Matching a set effective electron mass: survey of crystals of space group Pm

We require a crystal, from 10 crystals of space group Pm, whose effective electron mass is 0.41 mₑ (tolerance 0.01 mₑ). Each candidate is calculated in turn with Quantum ESPRESSO 7.5 at the PBEsol level. Earlier calculations give the following values of minimum direct gap for the candidates.

| candidate | minimum direct gap (eV) |
|---|---|
| Ga6SbAsP4 | 0.45 |
| AlIn3N4 | 0.35 |
| MgZnGa2In2O8 | 1.65 |
| MgHgSe2 | 0.40 |
| HfSi3Ge2N8 | 2.67 |
| ScAl2GaO6 | 3.49 |
| Mg3Zn4CdO8 | 0.87 |
| SiGe5N8 | 2.50 |
| Zn2AlGa2InO8 | 1.49 |
| Ta3VS10 | 0.81 |

Past results for crystals of space group Pm suggest that a larger minimum direct gap mostly means a larger effective electron mass, and this is used to guide the search.

1. We began with AlIn3N4, which gives 0.07 mₑ.
2. This is below the target, so a crystal with a larger minimum direct gap was chosen next: Mg3Zn4CdO8, whose minimum direct gap is 0.87 eV. It gives 0.20 mₑ.
3. The straight line through the two latest results meets the target at a minimum direct gap of about 1.71 eV. Among the remaining crystals MgZnGa2In2O8, with 1.65 eV, is closest, and its result is 0.22 mₑ.
4. The value falls short of the target. We therefore moved to SiGe5N8, whose minimum direct gap is larger at 2.50 eV, and obtained 0.29 mₑ.
5. Next comes HfSi3Ge2N8, chosen for its larger minimum direct gap of 2.67 eV because the last result was too low, and it yields 0.42 mₑ.

That identifies the crystal sought. The search is complete after five runs.